From 11 crystals that contain sodium, a crystal with a volume per atom of 23.94 Å³, within 1.00 Å³, was sought. Each candidate was calculated individually with PBEsol in the unnamed code.

For all candidates, the mean atomic mass had been determined previously. The values are listed below.

```
candidate,mean atomic mass (u)
NaCuSi (P6_3/mmc),38.21
Na5LiC6 (Imm2),16.16
NaMgSb (P6_3mc),56.35
NaHO (P2_1/m),13.33
NaCoTeO (R3m),56.38
NaHgP (P6_3mc),84.85
NaSbTe2 (P3m1),99.99
NaCr2CuF8 (Immm),28.54
Na8TiSn3O12 (C2),32.50
Na7Ag2P3 (C2/m),39.13
Na2CuF4 (P2_1/c),26.50
```

Among crystals that contain sodium, earlier results showed that the volume per atom was mostly larger where the mean atomic mass was higher, and candidates were chosen accordingly.

Starting with NaSbTe2, we obtained 38.16 Å³. The value was above the target. A crystal with a lower mean atomic mass, NaCoTeO at 56.38 u, was calculated next and yielded 15.63 Å³. The next candidate, NaHgP, was chosen for its higher mean atomic mass of 84.85 u, because the previous value was too low. It gave 25.27 Å³. The search ended without a match. From the results obtained and the rule that guided the search, the mean atomic mass of the wanted crystal was expected to lie between 56.38 u and 84.85 u, but none of the untried candidates fell in that range. The closest result was that of NaHgP, at 25.27 Å³.